The aim was to find the biaxial strain in the plane normal to [001] at which the energy above the undeformed crystal of KZnF3 (cubic perovskite) reached 6.5 meV/atom, within 0.5 meV/atom. This was answered with PBEsol calculations in the unnamed code. The set of settings was fixed in advance at +0.6, +1.2, +1.8, +2.4 and +3 %, so runs could be made at these values only.

The run at +1.2 % came first and gave 1.7 meV/atom. The next setting, +2.4 %, was chosen on the side indicated by the fact that the energy rises as the crystal is deformed further, as the value so far was too low. It gave 6.5 meV/atom. That met the target of 6.5 meV/atom within the tolerance, so the search stopped.